Crystals that contain aluminium screened by minimum direct gap

Starting from 10 crystals that contain aluminium, candidates were calculated one by one with optB86b-vdW in VASP to find one with a minimum direct gap of 2.685 eV, within 0.100 eV. For each candidate, the volume per atom from earlier calculations is given here.

```
candidate                 volume per atom (Å³)
Y2Sc5AlN8 (C222)                         11.90
Al2AsP (P-4m2)                           21.91
AlGa2N3 (I-4m2)                          11.21
Ga3AlAs4 (P3m1)                          23.24
AlGa3P4 (P3m1)                           20.53
Al6SbAs3P2 (P3m1)                        23.35
AlN (rock salt)                           8.34
InAlN2 (P3m1)                            13.07
YAlO3 (cubic perovskite)                 10.06
Al2GaInN4 (I-4)                          11.94
```

Among crystals that contain aluminium, a larger volume per atom mostly went with a smaller minimum direct gap in earlier results, and the search made use of this.

First, AlN was calculated, giving 5.676 eV.

To bring the value down, a larger volume per atom was needed. AlGa3P4, with a volume per atom of 20.53 Å³, came next and gave 1.447 eV.

The result was below the target, and the next candidate was chosen with a smaller volume per atom. This was Al2GaInN4 (11.94 Å³), which gave 2.045 eV.

Since the value was too low, YAlO3 was calculated next, as its volume per atom of 10.06 Å³ was smaller. The result was 3.478 eV.

From the last two results, a straight line pointed to a volume per atom of about 11.10 Å³. The remaining crystal closest to this was AlGa2N3, with 11.21 Å³. Its result was 2.380 eV.

The search ended without a match. Based on the results obtained and the rule that guided the search, the wanted crystal was expected to have a volume per atom between 10.06 Å³ and 11.21 Å³, but none of the untried candidates fell in that range. The closest result was that of AlGa2N3, at 2.380 eV.